**A crystal with a chosen defect formation energy among point defects in crystals that contain tellurium**

Among 10 point defects in crystals that contain tellurium, which one has a defect formation energy of 0.499 eV to within 0.080 eV? I find out by calculating candidates one by one with PET-OMAD-S, in UPET.

From earlier calculations, the candidates have the maximum shifts of a host atom shown here.

```
candidate    crystal structure                                                                        defect  max. shift of a host atom (Å)
Zn3CdHg3Te7                R3m                             Hg-on-Zn antisite (site 1 of 3), cell of 42 atoms                           0.16
ZnCu2GeTe4               I-42m  Cu-on-Ge antisite, −0.5% biaxial strain in the (001) plane, cell of 32 atoms                           0.14
MgZnCd2TeS3                 Pm                                           Cd-on-Zn antisite, cell of 32 atoms                           0.18
MgPbTeSe                   R3m                                                  Se vacancy, cell of 27 atoms                           0.36
La7PdRuTe2                  Cm                                    La vacancy (site 1 of 7), cell of 32 atoms                           0.84
Cu2HgSiTe4               I-42m                                           Si-on-Cu antisite, cell of 32 atoms                           0.81
PtTe2                CdI2 type                                           Te-on-Pt antisite, cell of 27 atoms                           0.23
ZnCdHgTe3                 Imm2                                             Te interstitial, cell of 31 atoms                           1.49
Ge3TeSeS                  P3m1                                                   S vacancy, cell of 23 atoms                           0.21
Cd8Te3Se5                   Cm                                    Se vacancy (site 3 of 5), cell of 31 atoms                           0.87
```

Earlier results for point defects in crystals that contain tellurium show that those with a larger maximum shift of a host atom mostly have a higher defect formation energy, and I use this to guide the choice. The La vacancy in La7PdRuTe2 comes first and gives 1.301 eV. Too high. I therefore pick the Se vacancy in MgPbTeSe, whose maximum shift of a host atom is smaller at 0.36 Å, and obtain 2.642 eV. With the Se vacancy in MgPbTeSe the value moved the wrong way, which shows that maximum shift of a host atom is not the only factor. I carry on. To bring the value down I take the Hg-on-Zn antisite in Zn3CdHg3Te7, whose maximum shift of a host atom of 0.16 Å is smaller. It yields 0.455 eV. This crystal fits 0.499 eV, and it ends the search after three runs.